Uniaxial strain along x needed for a chosen pressure in LiNbO3 (R3c)

For LiNbO3 (R3c), we look for the uniaxial strain along x that brings the pressure to -1.4 GPa, to within 0.1 GPa, using PBE calculations in the unnamed code. The available settings are limited to +0.75, +1.5, +2.25 and +3 %.

First up is +3 %, giving -2.6 GPa.

The value so far is too low. Since stretching a crystal lowers the pressure in it, the next run uses +1.5 %, which gives -1.4 GPa. At +1.5 % the result is -1.4 GPa, which meets the target of -1.4 GPa. That took two runs.